**Hf2SiGeO8 (I-4): finding the biaxial strain in the (100) plane that gives the wanted in-plane stress**

Goal: an in-plane stress of -3.5 GPa for Hf2SiGeO8 (I-4), within 0.8 GPa, by adjusting the biaxial strain in the (100) plane. Calculations: MACE-MPA-0, MACE. Runs are possible at -2, -1, +1 and +2 % and at no other settings.

At +1 % the result is 3.6 GPa. The result so far is too high. Since more stretching needs more tensile stress, I moved to -1 %, which gives -4.0 GPa. This lies within the tolerance, which ends the search after two runs.